# BaSrHfSnO6 (Pmmm): finding the strain along [010] under uniaxial stress that gives a chosen minimum direct gap

The aim here is to find the strain along [010] under uniaxial stress that gives BaSrHfSnO6 (Pmmm) a minimum direct gap of 4.241 eV, within 0.010 eV. I ran the calculations with r2SCAN in the unnamed plane-wave code. The available settings are -1.6, -0.8, 0, +0.8 and +1.6 %. No runs are possible between or beyond these values.

I began with a run at 0 % and got 4.353 eV. The value is too high, and one run alone does not show the direction. A second run at -1.6 % gave 4.438 eV.

A straight line through the last two runs reaches the target at about +2.11 %. The nearest setting available is +1.6 %, and it gave 4.234 eV. Since this lies within the tolerance, no further runs were needed. The search took three runs in total.

Here is the complete list of runs, in the sequence in which I made them:

```
strain (%)  minimum direct gap (eV)
0                             4.353
-1.6                          4.438
1.6                           4.234
```